The question was which of 13 films with (111) faces that contain platinum had a maximum atomic spin moment of 2.7 μB, within 0.2 μB. It was answered by PBEsol calculations in VASP, one candidate after another. For each candidate, the density of states near the Fermi level from earlier calculations is given here.

| candidate | crystal structure | film | DOS within 0.2 eV of the Fermi level (states/eV per atom) |
|---|---|---|---|
| GdZrPt6(111) | – | 9 Å, Zr at the surface | 0.933 |
| Fe3Pt(111) | – | 8 Å, Pt at the surface | 1.215 |
| Ni2Ag3Pt3(111) | – | 9 Å, Pt at the surface | 1.208 |
| CoPt(111) | – | 8 Å, Pt at the surface | 0.928 |
| Ni3Pt(111) | Cu3Au type | 4.2 Å | 1.747 |
| GdPt3(111) | – | 9 Å, Gd at the surface | 0.922 |
| Fe2Co3Pt15(111) | – | 11 Å, Fe at the surface | 1.391 |
| PrPt3(111) | Cu3Au type | 4.7 Å | 2.940 |
| MnPt3(111) | Cu3Au type | 20.1 Å | 0.863 |
| Fe9Pt5Ru6(111) | – | 11 Å, Ru at the surface | 1.359 |
| MnPt6Mo(111) | – | 9 Å, Mo at the surface | 0.793 |
| CoPt3(111) | – | 11 Å, Co at the surface | 1.466 |
| GdScPt6(111) | – | 9 Å, Sc at the surface | 0.971 |

In earlier results for films with (111) faces that contain platinum, those with a higher density of states near the Fermi level mostly had a smaller maximum atomic spin moment, and this trend guided the search.

The first candidate was Ni3Pt(111), with a maximum atomic spin moment of 0.8 μB. The result was below the target, and the next candidate was chosen with a lower density of states near the Fermi level. This was Fe3Pt(111) (1.215 states/eV per atom), which gave 2.8 μB. The search ended here, since this crystal was the one being looked for.